We ask at which strain along [010] under uniaxial stress the uniaxial stress of Zr3Ti3C2N4 (Pmm2) reaches -13.9 GPa, within 1.0 GPa, and answer this with calculations using PBEsol in Quantum ESPRESSO. Runs are available at -2.4, -1.2, +1.2 and +2.4 % and at no other settings.

The search starts at +1.2 %, where the result is 5.8 GPa. The value so far is too high. Since more stretching needs more tensile stress, the search moves to -1.2 %, which gives -6.6 GPa. A linear estimate places the target at about -2.6 %. Taking the nearest available setting, -2.4 %, we obtain -13.8 GPa. The value now falls within the tolerance, which ends the search after three runs.

The runs discussed above appear in order in the following table.

```
strain (%)  uniaxial stress (GPa)
1.2                           5.8
-1.2                         -6.6
-2.4                        -13.8
```